This search looks for the biaxial strain in the (001) plane that gives Ga3AlAs4 (Pm) a strain normal to the plane of -0.476 %, allowing 0.090 %. All runs are done in GPAW with PBEsol. Runs are possible only at the following settings: -2, -1, +1 and +2 %.

A first calculation at -2 % gives 0.924 %. With the result too high, the search turns to the side indicated by physics: a crystal that is stretched in a plane usually gets thinner across it. Accordingly, +1 % is run next and returns -0.430 %. This is within the tolerance of the target, and the search stops after two runs.